Searching crystals that contain niobium for a target bulk modulus

Which of 16 crystals that contain niobium has a bulk modulus of 156.38 GPa, within 6.00 GPa? We answer this by calculating one candidate at a time with SevenNet-0 in SevenNet. Previous calculations provide the volume per atom of all candidates, and we summarise them in the table that follows.

```
candidate           volume per atom (Å³)
Nb3Co8 (C2/m)                       12.3
Sr2HfNbO6 (P2_1/c)                  13.7
HfNb2VN4 (P2/m)                     10.7
TaNbC (P3m1)                        14.2
TiNb2CN2 (P-6m2)                    11.0
ZrHfNb2N4 (P2/m)                    11.5
HfTiNbN3 (P3m1)                     10.8
NbZn3 (Cu3Au type)                  15.4
TiNbCu2 (P4mm)                      14.7
HfTiTaNbO8 (P-1)                    12.0
Sr2ZrNbO6 (P4/mmm)                  14.3
Y2TaNbO8 (C2)                       12.7
NbRuO4 (P2_1/c)                     10.6
TiTaNbAl9 (Fmm2)                    16.0
Nb4BP2C (P-3m1)                     14.2
Ta2NbC3 (Immm)                      11.3
```

For crystals that contain niobium, earlier results indicate that the bulk modulus is mostly lower when the volume per atom is larger. The next candidate is chosen with this in mind. Run 1: TaNbC, which gives 232.28 GPa. We are above the target and go to a larger volume per atom: the calculation for TiTaNbAl9, with a volume per atom of 16.0 Å³, yields 119.06 GPa. Linear estimate from the last two points: a volume per atom of about 15.4 Å³. The closest remaining candidate is NbZn3, at 15.4 Å³, and it yields 133.02 GPa. A straight line through the last two results puts the target at a volume per atom of about 14.4 Å³. Of the remaining candidates, Sr2ZrNbO6 (14.3 Å³) comes nearest. It gives 156.99 GPa. This value matches the target of 156.38 GPa, so the crystal is the one sought, and we stop here.